From a set of 13 crystals of three elements, a crystal with a minimum direct gap of 0.76 eV, within 0.10 eV, is to be found. For this, r2SCAN calculations in GPAW 26.7.0 are carried out on one candidate after another.

The table below gives the known mean atomic mass of every candidate.

```
candidate,structure,mean atomic mass (u)
ScTaO4,I4_1md,48
Sr2In2O5,Ima2,54
MgGeAs2,I-42d,62
Cd4TeSe3,P3m1,102
Si2Ge2Sn,Cm,64
NaAgF2,P3m1,42
ZrRuN2,R-3m,55
In2AsP,Cm,84
AlIn3As4,Pm,84
BAsO4,P3_121,25
Si2Ge3Sn,I-4m2,65
SrHfO2,R3m,75
MgCrO4,I4_1/amd,23
```

Earlier results for crystals of three elements show that those with a higher mean atomic mass mostly have a smaller minimum direct gap. This guides the choice of candidates. The search starts with In2AsP, for which the calculation gives 0.52 eV. As the value is too low, a candidate with a lower mean atomic mass is selected, namely SrHfO2, with 75 u. Its result is 0.77 eV. This satisfies the tolerance, so the crystal is the one sought. The search required two runs in total.